Effect of share of Ti replaced by Nb on the volume per atom of HfTi3O8 (C222), with a target value in view

The aim is to find the share of Ti replaced by Nb at which HfTi3O8 (C222) has a volume per atom of 13.551 Å³, to within 0.060 Å³. I use SevenNet-0 in SevenNet. The settings I can compute are limited to 0, 33.3, 66.7 and 100 %.

I start at 66.7 % and obtain 13.266 Å³. This is too low. A single run does not tell me the direction, so I add a run at 0 % and get 12.377 Å³. Drawing a straight line through the last two results puts the target near 88 %. At 100 %, the nearest setting, I obtain 13.549 Å³. This result lies within the tolerance of the target, and I stop after three runs.